This entry searches for the shear strain between [001] and [110] at which the maximum zone-centre phonon frequency without LO shift of AlRu (CsCl type) is 349.7 cm⁻¹, allowing 2.0 cm⁻¹. PET-MAD-S 1.6 calculations in UPET 0.3.1 supply the values. For reference, the settings that can be run are 0, +1.5, +3 and +4.5 %. Values in between cannot be computed directly.

At 0 % the result is 320.4 cm⁻¹.

The value from the first run, taken at an end of the range, was too low. The settings left to try all lie on the same side of it. Of these, +1.5 % is next, with a result of 331.6 cm⁻¹.

Linearly, the last two runs point to about +3.9 %. The run at +4.5 %, as close as the settings allow, gives 354.0 cm⁻¹.

With the target between the runs at +1.5 % and +4.5 %, the next one is at +3 %, giving 342.6 cm⁻¹.

Result: no suitable setting. +3 % and +4.5 % are adjacent, and the target of 349.7 cm⁻¹ falls between their values, though neither is within the tolerance. Of the two, +4.5 % is closer, giving 354.0 cm⁻¹. Linear interpolation suggests the target would be met at about +3.9 %.

Below is the full list of these runs, in the order in which they were run.

```
strain (%),"max. phonon at Γ, no LO shift (cm⁻¹)"
0,320.4
1.5,331.6
4.5,354.0
3,342.6
```